Search among crystals of three elements by static permittivity

Which of 10 crystals of three elements has a static permittivity of 14.8, within 0.4, is determined by calculating the static permittivity for one candidate at a time with PBE in the unnamed plane-wave code.

The table below lists the minimum direct gap of each candidate, taken from earlier calculations.

```
candidate	structure	minimum direct gap (eV)
Al5AsP4	R3m	2.3
GaCuO2	P6_3/mmc	1.5
Hf5GeN8	Pm	1.4
Al2CS	R3m	1.8
Mg2BrCl3	P-6m2	2.8
HfPtSi	half-Heusler	2.1
Sc4InN5	R-3m	1.4
KZnF3	cubic perovskite	5.2
Mg3ZnO4	Cmmm	3.2
YAl2N3	P3m1	2.6
```

Earlier results for crystals of three elements show that those with a larger minimum direct gap mostly have a lower static permittivity. For crystals of three elements, this is used to guide the choice. The first candidate is YAl2N3, with a calculated static permittivity of 11.9. As the last value lies below the target, Al5AsP4, with a smaller minimum direct gap of 2.3 eV, follows. It yields 10.6. The value obtained for Al5AsP4 moved in the wrong direction, so the minimum direct gap alone does not decide the outcome. Further candidates are calculated. With the result too low, Al2CS is calculated next, as its minimum direct gap of 1.8 eV is smaller. The value obtained is 11.2. A smaller minimum direct gap is sought because the last value is too low. The candidate GaCuO2 (1.5 eV) is taken and gives 10.8. Contrary to the rule of thumb, the value for GaCuO2 lies further from the target. The minimum direct gap is therefore not the only factor, and the search goes on. A smaller minimum direct gap is sought because the last value is too low. The candidate Hf5GeN8 (1.4 eV) is taken and gives 14.9. The target of 14.8 is met, so this is the crystal that was looked for.